Target: an elastic constant C13 of 80 GPa, within 4 GPa, among 14 crystals that contain manganese. Calculations run one candidate at a time, with PET-OMat-S in UPET. From earlier calculations, volume per atom for each candidate is as follows.

| candidate | structure | volume per atom (Å³) |
|---|---|---|
| Ti2MnSnO6 | R3 | 11.94 |
| Mn6InSn | P-6m2 | 14.09 |
| Mn4Co2SiSn | P-4m2 | 12.27 |
| Nb2MnFe | P4/mmm | 14.50 |
| Sr2MnOsO6 | P4/mmm | 12.74 |
| MnFePb4Te2Se4 | P3m1 | 27.53 |
| MnCrSbP | P3m1 | 16.44 |
| MnWSb2 | P-3m1 | 21.09 |
| Mn2Ni3O5 | R-3m | 10.21 |
| Mn2NiAuSb2 | R3m | 19.75 |
| Y2MnFePb2 | P-4m2 | 23.62 |
| Ta2MnFe | P4/mmm | 14.33 |
| Mn2CoRuGe2 | P-6m2 | 13.24 |
| NbMnB | P-62m | 11.25 |

For crystals that contain manganese, earlier calculations found a lower elastic constant C13 mostly where the volume per atom is larger. The next candidate is picked on that basis.

The search begins with Mn2Ni3O5, whose elastic constant C13 is 105 GPa. That is too high, so the next candidate should have a larger volume per atom: Mn2CoRuGe2, with 13.24 Å³, which gives 69 GPa. Following a straight line through the last two results, a volume per atom of about 12.31 Å³ should fit. Mn4Co2SiSn, with 12.27 Å³, is the nearest remaining and gives 168 GPa. The value lies above the target. A larger volume per atom is called for, and Sr2MnOsO6, at 12.74 Å³, gives 77 GPa. That matches the target of 80 GPa within the tolerance. Search done after four runs.